The volume per atom of Zn6SeS5 (P3m1) is to reach 19.397 Å³, within 0.040 Å³, by choice of the biaxial strain in the (0001) plane. Runs use PBEsol in Quantum ESPRESSO 7.5. The available settings are limited to -3, -2, -1 and 0 %.

The first run, at 0 %, gives 19.662 Å³. The value so far is too high. Since stretching a crystal usually gives it more volume, the next run uses -2 %, which gives 19.143 Å³. By a straight line through the last two runs, the target lies near -1.0 %. At -1 %, the nearest available setting, the result is 19.404 Å³. That is close enough to the target, so the search stops here.